The question addressed is which pressure gives ZrTiPd2Sn2 (P-4m2) a mean nearest-neighbour distance of 2.660 Å to within 0.002 Å. The answer comes from a series of PBEsol calculations in Quantum ESPRESSO 7.5. Runs are possible only at the following settings: 0, 2, 4 and 6 GPa.

A first calculation at 0 GPa yields 2.686 Å. The latest result is too high. The next setting is taken from the side indicated by the fact that pressure usually brings the atoms closer together, so the search proceeds to 4 GPa, where the value is 2.661 Å. The value is close enough to the target, and the workflow ends the search at this point.